## A search among crystals that contain aluminium for a chosen band gap

Goal: a band gap of 5.1 eV, to within 0.1 eV. The candidates are 8 crystals that contain aluminium. r2SCAN0 calculations in VASP are run for one at a time. Each crystal structure was first relaxed with PBE, then used in these calculations. Each candidate comes with a known mean atomic mass:

\begin{tabular}{lrr}
\hline
candidate & structure & mean atomic mass (u) \\
\hline
Sc2AlInN4 & P2/m & 35.97 \\
Al2GaN3 & P3m1 & 27.62 \\
YScAlInN4 & P2/m & 41.46 \\
Al2B3Sb5 & I-4m2 & 69.52 \\
AlBN2 & P-6m2 & 16.45 \\
AlN & wurtzite & 20.49 \\
YSc2AlN4 & I4/mmm & 32.73 \\
Sc2AlN3 & I4/mmm & 26.49 \\
\hline
\end{tabular}

The choice is guided by earlier results. In crystals that contain aluminium, a higher mean atomic mass mostly comes with a smaller band gap. The search begins with YScAlInN4. It gives 3.7 eV. This falls short. A lower mean atomic mass should help, so Sc2AlN3 is tried. Its mean atomic mass is 26.49 u, its result 2.4 eV. The result for Sc2AlN3 moved away from the target. The rule of thumb failed here. Mean atomic mass is not all that counts. The search goes on. To bring the result up, the search picks a crystal with a lower mean atomic mass: AlBN2 (16.45 u). It gives 5.1 eV. This is within the tolerance. It is the crystal we were looking for.